It was to be determined which of 12 crystals that contain aluminium has a band gap of 0.8 eV within 0.1 eV. Candidates were calculated one after the other using GPAW 26.7.0 at the GLLB-SC level. The crystal structures had been relaxed beforehand with PBE.

The following table lists the candidates together with their known mean atomic mass.

| candidate | structure | mean atomic mass (u) |
|---|---|---|
| Al2InAs2P | Imm2 | 58.3 |
| AlIn4P5 | Imm2 | 64.1 |
| AlSb | wurtzite | 74.4 |
| GaAlN2 | Cm | 31.2 |
| Al2GaSb3 | P3m1 | 81.5 |
| Y2Al3BN6 | P3m1 | 29.5 |
| AlGa3O6 | Cm | 33.2 |
| GaAlN2 | Pmm2 | 31.2 |
| AlIn2Cu3O6 | C2/m | 45.3 |
| YAl3Ga2N6 | P3m1 | 32.8 |
| ScAlGaInN4 | Cm | 39.1 |
| AlGaO3 | Cm | 28.9 |

For crystals that contain aluminium, it was found earlier that the band gap is mostly smaller where the mean atomic mass is higher. This trend is used in selecting candidates.

ScAlGaInN4 was calculated first, yielding a band gap of 3.1 eV. A result above the target was obtained, so AlIn4P5 was selected, having a higher mean atomic mass of 64.1 u. The calculation gave 1.8 eV. Since the last result was too high, a candidate with a higher mean atomic mass was taken. For AlSb (74.4 u), 1.8 eV was obtained. The value exceeds the target. Accordingly, Al2GaSb3, whose mean atomic mass is higher at 81.5 u, was calculated next and yielded 0.8 eV. This crystal is therefore the one that was sought, and the search is ended.